Using r2SCAN in GPAW, we calculate the volume per atom of Li2S (antifluorite) at several settings of the biaxial strain in the (110) plane, looking for the one that gives 15.808 Å³ within 0.050 Å³. Runs are available at 0, +1.2, +2.4 and +3.6 % and at no other settings.

A first calculation at 0 % yields 15.545 Å³.

The result is too low, and stretching a crystal usually gives it more volume. Following that, we choose +1.2 % for the next run and obtain 15.842 Å³. That is within the tolerance, and no further runs are needed.